Among 11 crystals of space group P-3m1, one with a longitudinal speed of sound of 7.2 km/s, within 0.1 km/s, is sought. Calculations with PET-OMAD-S in UPET are run one candidate at a time.

For each candidate, earlier calculations provide the mean nearest-neighbour distance. These values are given in the table.

```
candidate  mean nearest-neighbour distance (Å)
YGa5N6                                    2.16
Sc2AlNi3                                  2.58
Al3Ni2                                    2.42
Na2PdC2                                   1.95
ZnPb2Te3                                  3.04
Y3InAg2                                   3.09
AlRu3Si2                                  2.51
HfMoC2                                    2.24
HfTi2N3                                   2.14
ZrCu2Sb2                                  2.58
Hf2TaC3                                   2.26
```

Earlier results for crystals of space group P-3m1 show a trend. Those with a larger mean nearest-neighbour distance mostly have a lower longitudinal speed of sound. We use this to guide the choice. First, HfMoC2 is calculated. The result is 6.6 km/s. Since the value is too low, we move to a smaller mean nearest-neighbour distance. The candidate is HfTi2N3 (2.14 Å), which gives 7.3 km/s. This crystal is the one we looked for. The search ends here.